### Using the biaxial strain in the (0001) plane to reach a given phonon-limited electron mobility at 300 K normal to the strained plane for CaGaSiH (P3m1)

At what biaxial strain in the (0001) plane does the phonon-limited electron mobility at 300 K normal to the strained plane of CaGaSiH (P3m1) reach 199.68 cm²/(V s), to within 7.00 cm²/(V s)? We answer this with calculations using PBEsol in Quantum ESPRESSO. The mobility also draws on other calculations: HSE06 bands from VASP, and GGA electron–phonon couplings from Quantum ESPRESSO. Calculations can only be run at the following settings: -1.5, 0, +1.5 and +3 %.

A first run at 0 % yields 165.19 cm²/(V s).

This lies below the target, and one point alone does not tell us which way to move. At -1.5 % we obtain 204.50 cm²/(V s). As this falls within the tolerance, we stop the search, having made two runs in total.